# Selection among crystals with the cubic perovskite structure by volume per atom

To identify which of 9 crystals with the cubic perovskite structure has a volume per atom of 17.6 Å³ within 0.5 Å³, we compute the volume per atom of individual candidates sequentially with PET-OMat-S in UPET 0.3.1. The following table gives the known mean atomic mass for all candidates.

<table>
<tr><th>candidate</th><th>mean atomic mass (u)</th></tr>
<tr><td>RbCdBr3</td><td>87.52</td></tr>
<tr><td>KNbS3</td><td>45.64</td></tr>
<tr><td>SrFeO3</td><td>38.29</td></tr>
<tr><td>SmAuO3</td><td>79.07</td></tr>
<tr><td>LaNiO3</td><td>49.12</td></tr>
<tr><td>PbTiO3</td><td>60.61</td></tr>
<tr><td>LaMnO3</td><td>48.37</td></tr>
<tr><td>CaMnO3</td><td>28.60</td></tr>
<tr><td>CsHgF3</td><td>78.10</td></tr>
</table>

For crystals with the cubic perovskite structure, prior data suggest that the mean atomic mass and the volume per atom rise together: a higher mean atomic mass mostly coincides with a larger volume per atom. This relation is used to guide the search.

We begin with LaMnO3, for which the volume per atom comes out as 12.2 Å³. The value lies below the target. The next candidate, PbTiO3, has a higher mean atomic mass of 60.61 u and gives 12.5 Å³. The result being too low, the search proceeds to CsHgF3, whose mean atomic mass of 78.10 u is higher. It returns 20.4 Å³. After three runs, no crystal satisfying the criterion was identified. The closest result is 20.4 Å³ for CsHgF3. According to the guiding rule and the data collected, the sought crystal should exhibit a mean atomic mass between 60.61 u and 78.10 u, and none of the candidates not yet examined lies there.